The task is to find one of 17 crystals of space group R3 whose minimum optical phonon frequency is 41 cm⁻¹, within 4 cm⁻¹. The minimum optical phonon frequency is obtained from calculations with PET-OMat-S in UPET, made for a single candidate at a time.

The bulk modulus of each candidate is already known from earlier calculations and is listed in the following table.

```
candidate   bulk modulus (GPa)
Li2ZrWO6                122.95
TaWMoN3                 358.13
Al4NiAg3                101.89
Zr3Sn3N8                117.91
WGe3Pb3O12               26.64
Li2IrOsO6               155.33
Ti3Si3N8                195.98
ScFeBi2O6               103.13
MgCdWGeO6               103.20
Ru4Ge3Sn                157.46
Al3Co4Si                171.68
Fe3PdIr3                191.20
Li2NbBiO6               103.53
AlGa5Sb6                 44.31
CrPt3Si4                186.98
FeRuBi2O6               104.10
Ru4SiC3                 139.65
```

In earlier results for crystals of space group R3, the bulk modulus and the minimum optical phonon frequency have mostly risen together, so that a higher bulk modulus points to a higher minimum optical phonon frequency. This serves as a guide for the search.

1. A first calculation, for TaWMoN3, gives 179 cm⁻¹.
2. The value is above the target, and the next candidate is therefore Zr3Sn3N8, whose bulk modulus of 117.91 GPa is lower. Its result is 79 cm⁻¹.
3. Being too high, this points towards a lower bulk modulus. The candidate AlGa5Sb6, with a bulk modulus of 44.31 GPa, gives 42 cm⁻¹.

With this value inside the tolerance, the crystal in question has been found.